The target is a mean nearest-neighbour distance of 2.4524 Å for ZnSe (wurtzite), within 0.0070 Å, and the setting to be found is the share of Zn replaced by Hg. All runs use Stillinger-Weber in LAMMPS. Only the settings 0, 25, 50, 75 and 100 % can be used for the calculations.

The first run, at 25 %, gives 2.4727 Å. Since the result is too high and the direction is not known from a single run, we try 50 %. This gives 2.5026 Å. Drawing a straight line through the last two results gives about 8 % for the target. The closest setting that can be run is 0 %. It gives 2.4544 Å. The value falls within the tolerance of the target, which completes the search in three runs.